**Searching among crystals of space group I-4m2 that contain silicon for a chosen density**

Calculations with MACE-MPA-0 in MACE, made one candidate at a time, are used to find which of 9 crystals of space group I-4m2 that contain silicon reaches a density of 8.6 g/cm³, within 0.1 g/cm³.

The candidates and their known values of mean atomic mass are these:

| candidate | mean atomic mass (u) |
|---|---|
| Si4SnC5 | 29.11 |
| Si2Ge3Pb | 80.21 |
| Zr2HfSiO8 | 43.08 |
| HfCoNiSi2 | 70.46 |
| Zr2SiGeO8 | 34.26 |
| ZrHf2SiO8 | 50.36 |
| TaSi2BiO8 | 47.84 |
| Si9C | 26.48 |
| HfSiO4 | 45.10 |

Looking at earlier results for crystals of space group I-4m2 that contain silicon, a higher mean atomic mass generally comes with a higher density. This trend, limited to crystals of space group I-4m2 that contain silicon, shapes the search.

1. The search opens with Si4SnC5, and the result is 4.2 g/cm³.
2. Too low, so we turn to a higher mean atomic mass, choosing HfCoNiSi2 (70.46 u), which gives 8.6 g/cm³.

That settles it: this is the crystal that meets the target of 8.6 g/cm³.